At which biaxial strain in the (0001) plane does the elastic constant C33 of ScGaN2 (P3m1) equal 191.4 GPa, within 5.0 GPa? PBEsol calculations in Quantum ESPRESSO 7.5 are used to answer this. Runs are available at -2, -1, 0, +1 and +2 % and at no intermediate or further settings.

The first calculation is done at -1 % and gives 218.5 GPa. This is too high. Since one run does not show which direction to go, a second run is made at -2 %. It gives 243.7 GPa. Drawing a straight line through the last two points puts the target near +0.1 %. The run at 0 %, the nearest available setting, gives 192.8 GPa. Since this is close enough to 191.4 GPa, the search is complete.